This search goes through 13 crystals of 5 elements to find one with a Debye temperature of 296.54 K, within 10.00 K. The Debye temperature is calculated for one candidate at a time, using MACE-MPA-0 in MACE.

For each candidate, the mean nearest-neighbour distance is already known from earlier calculations:

| candidate | mean nearest-neighbour distance (Å) |
|---|---|
| Ti2TaNbCu2Ru2 (Pmm2) | 2.62 |
| Ba2LaNbCu2O8 (P4/mmm) | 2.17 |
| KSrNbSbO6 (F-43m) | 2.21 |
| BaNaCePO6 (F-43m) | 2.02 |
| Al2Ga2InAs2P3 (Cm) | 2.42 |
| LaYTaNbO8 (P2) | 2.01 |
| Mg3Si2GeP3N3 (P31m) | 1.96 |
| NiPd3Pt2Si2Ge (Pm) | 2.42 |
| Mn2Cu4PtSnS8 (Amm2) | 2.31 |
| ZrSi4GeSn2O16 (Fmmm) | 1.87 |
| Al2In2Sb2PN (P3m1) | 2.35 |
| CsRbTl2Bi4O8 (C2) | 2.29 |
| Ba3GeSnB6O16 (P1) | 1.62 |

For crystals of 5 elements, earlier results suggest that the mean nearest-neighbour distance and the Debye temperature tend to move in opposite directions: a larger mean nearest-neighbour distance mostly means a lower Debye temperature. That guides which candidate to try.

Our first calculation is for ZrSi4GeSn2O16. The result is 715.88 K.

Too high, so the next candidate should have a larger mean nearest-neighbour distance. We take Ti2TaNbCu2Ru2 (2.62 Å) and get 290.22 K.

Ti2TaNbCu2Ru2 meets the target with 290.22 K, close enough to 296.54 K. That took two runs.